I looked for a crystal with a formation energy of -1.74 eV/atom, within 0.08 eV/atom, among 11 crystals of space group Cmmm, working through them one at a time with revPBE in SIESTA.

Below is a table of the candidates with their mean atomic mass, known in advance.

\begin{tabular}{lr}
\hline
candidate & mean atomic mass (u) \\
\hline
CaCuPt4 & 147.3 \\
TaNbO4 & 56.3 \\
LiY2MgNi & 53.5 \\
MnFeF4 & 31.1 \\
TiMo & 71.9 \\
Ti2SnPb3O9 & 65.3 \\
HfTi3N4 & 47.3 \\
ZrGeO4 & 38.0 \\
FeCoF4 & 31.8 \\
Zr2InNiAu & 110.6 \\
TiSi & 38.0 \\
\hline
\end{tabular}

In earlier results for crystals of space group Cmmm, the ones with a higher mean atomic mass mostly have a higher formation energy too, so I picked candidates with that in mind. I started with MnFeF4, whose formation energy came out at -2.26 eV/atom. This was too low, which called for a higher mean atomic mass. I chose LiY2MgNi at 53.5 u, and the result was -0.18 eV/atom. To bring the value down, the next candidate needed a lower mean atomic mass, so I took FeCoF4 (31.8 u), which gave -1.89 eV/atom. The value fell short, so I went on to ZrGeO4, whose mean atomic mass of 38.0 u is higher. It came out at -2.25 eV/atom. Against expectation, the value for ZrGeO4 drifted away from the target, a sign that the mean atomic mass is not all that matters. I went on searching. To bring the value up, the next candidate needed a higher mean atomic mass, so I took HfTi3N4 (47.3 u), which gave -1.77 eV/atom. That matches -1.74 eV/atom, so this crystal is the one the search was after.